### Pressure needed for a chosen density in SiO2 (P6_222)

Goal: find the pressure that gives SiO2 (P6_222) a density of 2.506 g/cm³, to within 0.009 g/cm³. Each run is a PBE calculation in GPAW. The available settings are 0, 2.5, 5 and 10 GPa. No other settings can be run.

Starting at 0 GPa yields 2.339 g/cm³.

The value so far is too low. Since pressure raises the density, the next setting is 5 GPa. It gives 2.426 g/cm³.

A straight line through the last two runs reaches the target near 9.6 GPa. The closest available setting is 10 GPa, which gives 2.510 g/cm³.

That is close enough to 2.506 g/cm³. The search stops after three runs.

The table below lists all runs in the order they were made.

\begin{tabular}{lr}
\hline
pressure (GPa) & density (g/cm³) \\
\hline
0 & 2.339 \\
5 & 2.426 \\
10 & 2.510 \\
\hline
\end{tabular}